# Matching a target refractive index among crystals that contain chlorine

Which of 12 crystals that contain chlorine has a refractive index of 2.37, within 0.03? The refractive index is calculated with PBEsol in the unnamed plane-wave code, one candidate at a time.

For each candidate, the minimum direct gap is already available from earlier work. The table lists them.

\begin{tabular}{lr}
\hline
candidate & minimum direct gap (eV) \\
\hline
Cs4ZrGeCl12 (R-3m) & 2.6 \\
AcCl3 (P6\_3/m) & 5.0 \\
KIn2Cl3 (Immm) & 2.0 \\
Ca5Br8Cl2 (P4/n) & 4.3 \\
TlCl (rock salt) & 2.1 \\
PbCl2 (Pnma) & 3.9 \\
RbKAl2Cl8 (Cmmm) & 3.6 \\
LaClO (P4/nmm) & 3.9 \\
Ag5PS4Cl2 (Amm2) & 1.6 \\
CsCl (CsCl type) & 5.2 \\
Li6BrClO2 (P4/mmm) & 4.5 \\
Th2BrN2Cl (P2\_1/m) & 2.5 \\
\hline
\end{tabular}

For crystals that contain chlorine, earlier results suggest that minimum direct gap and refractive index move in opposite directions: a larger minimum direct gap usually means a lower refractive index. This is how the candidates are chosen.

1. For Th2BrN2Cl, the first candidate, the result is 2.53.
2. Above the target. Next is RbKAl2Cl8, with a minimum direct gap of 3.6 eV, which is larger. The calculation gives 1.72.
3. Through the last two results a straight line suggests a minimum direct gap near 2.7 eV. Cs4ZrGeCl12, at 2.6 eV, is the nearest of the remaining candidates and gives 1.74.

After three runs, the search ends without a match. The results so far, together with the rule that guided the search, place the wanted minimum direct gap between 2.5 eV and 2.6 eV, but none of the untried candidates falls in that range. The closest result was that of Th2BrN2Cl, at 2.53.